Using biaxial strain in the (001) plane to adjust the band gap of CsF (rock salt)

Our task is to find the biaxial strain in the (001) plane that brings the band gap of CsF (rock salt) to 5.325 eV, within 0.010 eV. Each trial is a calculation with PBEsol, run in Quantum ESPRESSO. Not every setting can be computed. The runs are limited to 0, +1, +2 and +3 %.

A first calculation at +2 % gives 5.232 eV. That is too low. One run does not show which way to go, so a second run follows at 0 %. It gives 5.405 eV. From the last two points, a straight line predicts the target at roughly +0.9 %. At +1 %, the nearest available setting, we get 5.319 eV. That value is near enough to the target, so we stop after three runs.